Which biaxial strain in the (001) plane gives BiVO4 (P4/nbm) the wanted minimum direct gap

The target is a minimum direct gap of 1.32 eV for BiVO4 (P4/nbm), within 0.01 eV, and the setting to find is the biaxial strain in the (001) plane. The runs used PBEsol in the unnamed plane-wave code. We can only run the calculations at -2, -1, 0, +1 and +2 %.

Starting at 0 % gives 1.38 eV.

The value is too high. With only one run the direction is unknown, so I tried +1 %, which gives 1.42 eV.

That moved away from the target. Going to the other side, at -1 %, gives 1.35 eV.

A linear estimate through the last two runs gives about -1.9 %. -2 % is the nearest setting there, with 1.33 eV.

This meets the target of 1.32 eV within the tolerance, and the search stops after four runs.